We searched 8 crystals that contain iron for one with a density of 6.478 g/cm³, within 0.200 g/cm³, computing the density of each candidate in turn with PET-OMat-S in UPET 0.3.1. Below, each candidate is shown with its known mean atomic mass.

| candidate | mean atomic mass (u) |
|---|---|
| FeCoNi (Pmm2) | 58 |
| Fe3Co (Cmmm) | 57 |
| La2TiFeO6 (P4/mmm) | 48 |
| Fe2CoCu (P4/mmm) | 59 |
| Fe2N (P-3m1) | 42 |
| MnFePd2 (Pmmm) | 81 |
| LiFePO4 (R-3) | 23 |
| Fe3Ni3Pt (R3m) | 77 |

The choice is guided by earlier results for crystals that contain iron, in which a higher mean atomic mass mostly came with a higher density.

We started with LiFePO4, which gives 3.142 g/cm³. Since the result is too low, we chose La2TiFeO6, whose mean atomic mass is higher at 48 u, and obtained 6.493 g/cm³. With this the target of 6.478 g/cm³ is met within the tolerance, and this crystal is the answer.